**Which of the crystals of space group P4/mmm has the wanted density**

The task is to pick from 11 crystals of space group P4/mmm the one whose density is 6.04 g/cm³, to within 0.20 g/cm³. Each candidate in turn is calculated with PBEsol, using the unnamed plane-wave code.

The table gives the known mean atomic mass of each candidate.

```
candidate    mean atomic mass (u)
AlGaRu2                        75
Mg14MnCuO16                    22
Ba2CrNiO6                      48
Ba2MnCrO6                      48
Ti6AlGaC2                      41
TiCdCo6C2                      54
HfNbCN                         74
TiTaB2                         63
Ti2CdSi                        59
Ba3ZrTi2O9                     50
TiAlAg2                        73
```

Earlier results on crystals of space group P4/mmm show mean atomic mass and density rising together in most cases. So a higher mean atomic mass points to a higher density. The first candidate is Ti6AlGaC2. Its density comes out as 4.81 g/cm³. The value is too low. Next comes Ba3ZrTi2O9, whose mean atomic mass is higher, at 50 u. It gives 6.21 g/cm³. So this crystal is the one. The search took two runs.